For MgGeN2 (P3m1), which thickness of a film with (11-20) faces gives a surface energy of 1.236 J/m² within 0.010 J/m²? Calculations with PET-MAD-S 1.6 in UPET decide. Given: calculations can be carried out at 4.8, 6.4, 8 and 9.6 Å and at no intermediate or further setting.

Starting at 8 Å: 1.289 J/m². The result exceeds the target. To find the direction, a second run is made at 6.4 Å, giving 1.290 J/m². The last step went the wrong way, so 9.6 Å, on the other side, is next. It gives 1.242 J/m². This is close enough to the target, and the search ends here after three runs.

Each run described above appears below, listed in the order it was made.

| thickness (Å) | surface energy (J/m²) |
|---|---|
| 8 | 1.289 |
| 6.4 | 1.290 |
| 9.6 | 1.242 |